Sought is the pressure that brings the mean nearest-neighbour distance of Ba2N (R-3m) to 2.7409 Å, to within 0.0020 Å, as calculated with r2SCAN in VASP 6.6.1. Results can be obtained for 0, 0.5, 1 and 2 GPa, and for no other settings.

Starting at 1 GPa, the result is 2.7295 Å. Next step: 0 GPa, chosen because the value is too low and pressure usually brings the atoms closer together. This run gives 2.7529 Å. The straight line through the last two points meets the target near 0.51 GPa. Next, then, is 0.5 GPa, with 2.7409 Å. The search therefore ends here, after three runs, with a result close enough to 2.7409 Å.